Using GPAW and PBEsol+D3(BJ)+ATM, the density is calculated for candidates from a set of 13 crystals of the Cu3Au type, one at a time, until a value within 0.6 g/cm³ of 6.4 g/cm³ is found.

Each candidate is listed with its mean atomic mass, which does not need to be calculated.

| candidate | mean atomic mass (u) |
|---|---|
| Au3Pd | 174.33 |
| NbRu3 | 99.03 |
| Co3W | 90.16 |
| Ti3Sn | 65.58 |
| Cu3Pd | 74.26 |
| InAg3 | 109.61 |
| Fe3Ge | 60.04 |
| Ni3Pt | 92.79 |
| Pt3Sn | 175.99 |
| TiAl3 | 32.20 |
| Al3Cu | 36.12 |
| NiPt3 | 160.98 |
| Rh3Ir | 125.24 |

For crystals of the Cu3Au type, earlier results indicate that mean atomic mass and density mostly rise together: a higher mean atomic mass goes with a higher density. This relation is used to select candidates. Candidate 1: Al3Cu. Calculated density: 4.2 g/cm³. Since the value falls short of the target, the search moves to a higher mean atomic mass. Ti3Sn, at 65.58 u, gives 6.5 g/cm³. The result agrees with the target of 6.4 g/cm³ within the tolerance. This crystal is therefore the one sought, found after two runs.